Among 10 crystals that contain carbon, the crystal with a minimum direct gap of 2.3 eV, within 0.1 eV, was searched for by calculating candidates individually with LDA in GPAW. The crystal structures used in these calculations had previously been relaxed with r2SCAN. The mean atomic mass of every candidate is known in advance and is given in the following table.

```
candidate         mean atomic mass (u)
CsCdHCO3 (P-6m2)                  43.8
BaMgC4 (Cmmm)                     34.9
KCaCO3F (P-6m2)                   22.6
Cs2PtC2 (P-3m1)                   97.0
ZrSi5C6 (P3m1)                    25.3
LiC (Immm)                         9.5
TiSi3C4 (P3m1)                    22.5
ZnCd2C3N6 (C2/m)                  34.2
SiCO4 (I4_1md)                    17.3
K2SrC2O6 (R-3m)                   26.0
```

Earlier data for crystals that contain carbon suggest that the mean atomic mass and the minimum direct gap vary in opposite directions: where the mean atomic mass is higher, the minimum direct gap is mostly smaller. The choice of candidates followed this pattern.

We began with Cs2PtC2, for which the minimum direct gap was calculated to be 1.2 eV.

To raise the value, a candidate with a lower mean atomic mass was selected. CsCdHCO3, with 43.8 u, gave 0.4 eV.

CsCdHCO3 did not follow the expected trend and moved the result away from the target. Since the mean atomic mass evidently does not account for everything, further candidates were calculated. With the result below the target, the search moved to SiCO4, whose mean atomic mass is lower at 17.3 u, and obtained 5.0 eV.

Joining the last two results by a straight line gives a mean atomic mass of approximately 32.9 u for the target. The candidate nearest to this, ZnCd2C3N6 (34.2 u), returned 2.3 eV.

As the value lies within the tolerance, this is the crystal sought, found after four runs.